Which of 10 crystals of space group P4mm has a minimum direct gap of 1.94 eV, within 0.06 eV? To find out, I calculated the minimum direct gap with r2SCAN+rVV10 in VASP for one candidate after another.

Here are the candidates with their mean nearest-neighbour distance, as found in earlier calculations:

| candidate | mean nearest-neighbour distance (Å) |
|---|---|
| MgSn3O4 | 2.118 |
| MgCdGe2O4 | 2.052 |
| GePbSe2 | 2.764 |
| ZnCdPb2O4 | 2.179 |
| MgCdPb2O4 | 2.178 |
| MgSnO3 | 1.998 |
| SrSnBr2O2 | 2.510 |
| MgSn5S6 | 2.645 |
| MgZrO3 | 2.011 |
| MgCdSn2O4 | 2.134 |

The choice of candidates follows earlier results for crystals of space group P4mm: there, those whose mean nearest-neighbour distance is larger mostly have a minimum direct gap that is smaller.

I started with MgCdSn2O4, whose minimum direct gap came out as 1.55 eV. To bring the value up, I turned to a crystal with a smaller mean nearest-neighbour distance. That was MgZrO3, at 2.011 Å, which gave 3.04 eV. A straight line through the last two results puts the target at a mean nearest-neighbour distance of about 2.102 Å. Of the candidates left, MgSn3O4 comes nearest with 2.118 Å, and it gave 1.92 eV. That matches the target of 1.94 eV within the tolerance, which makes this crystal the one sought. The search took three runs.